### Which biaxial strain in the (100) plane gives the target density in Al2Cu (I4/mcm)

The question is what biaxial strain in the (100) plane brings the density of Al2Cu (I4/mcm) to 4.653 g/cm³, give or take 0.010 g/cm³. It is settled by r2SCAN calculations in the unnamed plane-wave code. The choice is restricted to -2.4, -1.2, 0, +1.2 and +2.4 %.

A first run is made at -1.2 %. It gives 4.592 g/cm³.

So far the result is too low. It is known that stretching a crystal usually lowers its density. The search therefore moves to -2.4 %, which gives 4.654 g/cm³. This is close enough, and the search ends.